The strain normal to the plane of Y (hcp) depends on the biaxial strain in the (11-20) plane. Which biaxial strain in the (11-20) plane gives 1.0 %, within 0.1 %? PBEsol calculations in the unnamed plane-wave code are used to find out. Runs are available only at -1.5, -0.75, +0.75 and +1.5 %.

First run: -0.75 %, giving 0.5 %.
The value so far is too low. Since a crystal that is stretched in a plane usually gets thinner across it, the next setting is -1.5 %. It gives 1.0 %.
This is within the tolerance. The search ends.